Among 10 bismuth-doped crystals, one was sought with a change in volume per atom of 7.3 %, within 0.2 %. The PBE calculations, run in VASP, took one candidate at a time. The distance to the site's neighbours of the candidates had been calculated before, and the values appear in the table below.

```
candidate,crystal structure,defect,mean distance to neighbours (Å)
Pd6Si2Ge,P3,"Bi-doped, cell of 27 atoms",2.799
Si3Ge5,P-43m,"Bi-doped, cell of 32 atoms",2.731
ZnHgC2O6,R-3,"Bi-doped, cell of 40 atoms",2.424
Nb3Pb,Pm-3n,"Bi-doped, cell of 32 atoms",3.003
CaPd2Ge2,I4/mmm,"Bi-doped, −1.5% biaxial strain in the (001) plane, cell of 25 atoms",2.771
NbSiC2,P6_3mc,"Bi-doped, cell of 32 atoms",2.322
Si3Ge3N8,C2,"Bi-doped, cell of 28 atoms",2.211
Si3GeSn2N8,Pm,"Bi-doped, cell of 28 atoms",2.162
Si3GePb3C5,P3m1,"Bi-doped, cell of 36 atoms",2.308
Si7Ge2C3,Cm,"Bi-doped, cell of 36 atoms",2.606
```

For bismuth-doped crystals, earlier results suggested that a larger distance to the site's neighbours usually meant a smaller change in volume per atom, so the search followed that lead.

The calculation for Bi-doped Si3Ge3N8, the first candidate, gave 6.2 %. That was too low, so the next candidate had a smaller distance to the site's neighbours: Bi-doped Si3GeSn2N8, with 2.162 Å. It gave 7.4 %. The match was close enough to 7.3 %, and the search among the crystals ended with this one.